This section finds the biaxial strain in the (001) plane giving Al2Ga3InN6 (Cm) a density of 5.279 g/cm³, within 0.005 g/cm³, using PBE calculations in VASP 6.6.1. No runs are provided outside the set -0.5, 0, +0.5 and +1 %.

The search starts at +1 %, which gives 5.245 g/cm³. The current value is too low. Since stretching a crystal usually lowers its density, the next setting is +0.5 %, which gives 5.278 g/cm³. This value meets the target within the tolerance, and the search is finished after two runs.